Finding a crystal with the wanted Young's modulus among crystals of two elements

The target was a Young's modulus of 44.4 GPa, within 3.0 GPa, and the candidates were 12 crystals of two elements. I calculated them one at a time with PBE+D3 in CP2K 2026.2.

Values of volume per atom for all candidates were available from earlier calculations, as follows:

| candidate | structure | volume per atom (Å³) |
|---|---|---|
| ZnO | wurtzite | 12.313 |
| Ge5Pb | C2/m | 26.515 |
| Li3Ga | Fm-3m | 15.404 |
| Sb2Se3 | R-3m | 27.344 |
| LaIn3 | Cu3Au type | 26.837 |
| BaHg | CsCl type | 35.615 |
| SiPb3 | P3m1 | 36.765 |
| Li3In | Fm-3m | 17.775 |
| GaN | rock salt | 9.660 |
| InP | zinc blende | 26.169 |
| SnS2 | I-42d | 27.412 |
| LuS | zinc blende | 26.012 |

In earlier results for crystals of two elements, the Young's modulus was mostly lower when the volume per atom was larger, which I used to pick the next candidate. First I calculated BaHg. Its Young's modulus was 37.0 GPa. The result was below the target, so the next candidate needed a smaller volume per atom. I chose SnS2 (27.412 Å³), which gave 29.0 GPa. The step to SnS2 led away from the target, against expectation, so the volume per atom did not tell the whole story. The search continued. Since the value was too low, I went for LuS, with a smaller volume per atom of 26.012 Å³. It came out at 44.5 GPa. The result was within the tolerance, so the search among the crystals ended here after three runs.